Among 14 films with (111) faces, we look for one whose surface energy comes to 1.34 J/m², allowing 0.10 J/m². The surface energy is obtained with PBEsol in VASP 6.6.1, candidate by candidate. Earlier calculations give the mean nearest-neighbour distance of each candidate, as listed in the following table.

| candidate | crystal structure | film | mean nearest-neighbour distance (Å) |
|---|---|---|---|
| Li2O(111) | antifluorite | 13.2 Å | 1.98 |
| Cu(111) | fcc | 8.2 Å | 2.50 |
| Al2Pt(111) | antifluorite | 13.6 Å | 2.52 |
| Rb2Se(111) | antifluorite | 18.4 Å | 3.44 |
| Ni(111) | fcc | 14.0 Å | 2.44 |
| Nb(111) | bcc | 17.9 Å | 2.74 |
| LiGa3(111) | Cu3Au type | 7.0 Å | 2.82 |
| Rh2P(111) | antifluorite | 19.0 Å | 2.37 |
| Te(111) | Pm-3m | 10.9 Å | 3.08 |
| NiCu3(111) | Cu3Au type | 4.1 Å | 2.42 |
| TaRu3(111) | Cu3Au type | 8.9 Å | 2.62 |
| Cs2SnI6(111) | Fm-3m | 20.0 Å | 3.12 |
| Cs2TeI6(111) | Fm-3m | 20.1 Å | 3.17 |
| FeCo3(111) | Cu3Au type | 8.0 Å | 2.42 |

Previous results for films with (111) faces indicate that a larger mean nearest-neighbour distance mostly comes with a lower surface energy. Candidates are chosen with this in mind. For Rh2P(111), the first candidate, the calculation gives 1.82 J/m². The result lies above the target. The next candidate therefore has a larger mean nearest-neighbour distance, namely Al2Pt(111) at 2.52 Å, and gives 1.33 J/m². The crystal sought is therefore this one, found within the tolerance of the target after two runs.